Question: which of 12 crystals of space group P-4m2 reaches a mean nearest-neighbour distance of 2.7492 Å, within 0.0500 Å? I answer it one calculation at a time, with SevenNet-0 in SevenNet 0.13.0. The table gives the known mean atomic mass of every candidate.

| candidate | mean atomic mass (u) |
|---|---|
| Zr2HfSiO8 | 43.08 |
| Hg2SeS | 128.05 |
| KNbCuN2 | 44.71 |
| HfGeO4 | 52.52 |
| HfSi3O8 | 32.56 |
| ZrSi3O8 | 25.29 |
| HfTiO4 | 48.39 |
| Zr2HfTiSe8 | 86.71 |
| Ba3Sr3Pb2O2 | 112.12 |
| Na2CdFeAs2 | 60.68 |
| ZrHfGe2O8 | 45.25 |
| TaInN2F2 | 60.30 |

My choice follows earlier results for crystals of space group P-4m2, in which the mean nearest-neighbour distance is mostly larger where the mean atomic mass is higher.

1. HfSi3O8 comes first. It gives 1.6498 Å.
2. Too low a result was obtained, and the next candidate, Ba3Sr3Pb2O2, was picked for its higher mean atomic mass of 112.12 u. Its result is 2.8910 Å.
3. That is above the target. Next is Zr2HfTiSe8, with a lower mean atomic mass of 86.71 u. Result: 2.7323 Å.

This crystal meets the target. Done after three runs.